At which biaxial strain in the (0001) plane does the density of Ti2TeSe3 (P3m1) reach 5.745 g/cm³, within 0.006 g/cm³? I answer this with PBE+D3(BJ) calculations in VASP. My calculations cover -1, -0.5, 0, +0.5 and +1 % and nothing else.

At 0 %, the first result is 5.715 g/cm³.

So far the result is too low, and stretching a crystal usually lowers its density. I therefore tried -1 % next and got 5.775 g/cm³.

The last two runs, joined by a straight line, point to about -0.50 %. I take -0.5 % as the nearest setting and obtain 5.747 g/cm³.

This falls within the tolerance, so I ended the search.